A substitution energy of −0.706 eV, within 0.100 eV, is to be found among 15 zinc-doped crystals. Calculations with PET-OMat-S in UPET 0.3.1 are carried out for one candidate at a time.

Values of the distance to the site's neighbours are available from earlier calculations for all candidates and are summarised in the following table.

| candidate | crystal structure | defect | mean distance to neighbours (Å) |
|---|---|---|---|
| Cu | fcc | Zn-doped, cell of 27 atoms | 2.5709 |
| Al3PN2 | P3m1 | Zn-doped, cell of 36 atoms | 2.1214 |
| AlGaIn2Sb4 | R3m | Zn-doped, cell of 32 atoms | 2.6907 |
| Zr3Ag | P4/mmm | Zn-doped, −1% biaxial strain in the (001) plane, cell of 32 atoms | 3.0597 |
| Al2In3Sb3As2 | R3m | Zn-doped, cell of 30 atoms | 2.6587 |
| LaNi2 | cubic Laves | Zn-doped, cell of 24 atoms | 2.6115 |
| Al2GaInN4 | P-42m | Zn-doped, cell of 32 atoms | 2.0719 |
| Co4Si3Ge | R3 | Zn-doped, cell of 32 atoms | 2.6234 |
| GaAlAs2 | P3m1 | Zn-doped, cell of 36 atoms | 2.4742 |
| Al3Ga3PN5 | P3m1 | Zn-doped, cell of 36 atoms | 2.0985 |
| InAg3 | Cmmm | Zn-doped, +0.5% biaxial strain in the (110) plane, cell of 32 atoms | 2.9582 |
| TiNbAl2Ru4 | P4/mmm | Zn-doped, cell of 32 atoms | 2.6683 |
| Mg2WB6 | P6/mmm | Zn-doped, cell of 36 atoms | 2.5214 |
| Ti3IrSi4 | Pm | Zn-doped, cell of 32 atoms | 2.6051 |
| Al5CoAg2 | P-3m1 | Zn-doped, cell of 32 atoms | 2.8540 |

Earlier results for zinc-doped crystals show that those with a larger distance to the site's neighbours mostly have a lower substitution energy. This is used to guide the choice of candidates.

1. The calculation is first performed for Zn-doped Al3PN2, yielding a substitution energy of 1.444 eV.
2. This result is too high, so a crystal with a larger distance to the site's neighbours is taken next: Zn-doped Al2In3Sb3As2, with a distance to the site's neighbours of 2.6587 Å. It gives 0.276 eV.
3. The value is too high. The next candidate is therefore Zn-doped Al5CoAg2, whose distance to the site's neighbours is larger, at 2.8540 Å, and for which −0.033 eV is obtained.
4. To lower the result, a crystal with a larger distance to the site's neighbours is required, and Zn-doped Zr3Ag, with 3.0597 Å, is selected. It gives −0.653 eV.

The search is concluded with Zn-doped Zr3Ag, whose value of −0.653 eV satisfies the target of −0.706 eV.